Using UPET and PET-MAD-S 1.6, we sought the biaxial strain in the (0001) plane at which the strain normal to the plane of TiCd2SnO6 (R3) comes to 1.73 %, with a tolerance of 0.20 %. The possible settings are -1.6, -0.8, +0.8 and +1.6 %, and no others.

The first run, at +0.8 %, gives -0.80 %. -0.8 % is run next, because the value is too low and a crystal that is stretched in a plane usually gets thinner across it. It gives 0.86 %. From a straight line through the last two runs, the estimate is -1.64 %. The run at -1.6 %, nearest to it, gives 1.71 %. The result is within tolerance, which ends the search after three runs.